### LiAgSi2B2 (P-3m1): adjusting pressure to reach a set density

This search aimed to find the pressure that brings the density of LiAgSi2B2 (P-3m1) to 4.291 g/cm³, within 0.010 g/cm³. All runs used WC in GPAW 26.7.0. Only the settings 0, 1.5, 3, 4.5 and 6 GPa were available for the runs.

We started at 0 GPa, which gave 4.005 g/cm³. Because pressure raises the density and the last result was too low, the next setting followed directly: 1.5 GPa. Its run gave 4.081 g/cm³. Drawing a straight line through the last two results put the target near 5.6 GPa. The closest setting we could use was 6 GPa. It gave 4.289 g/cm³. The value was within the tolerance, so we stopped after three runs.

Below, the runs described so far are listed in the order they were carried out.

```
pressure (GPa),density (g/cm³)
0,4.005
1.5,4.081
6,4.289
```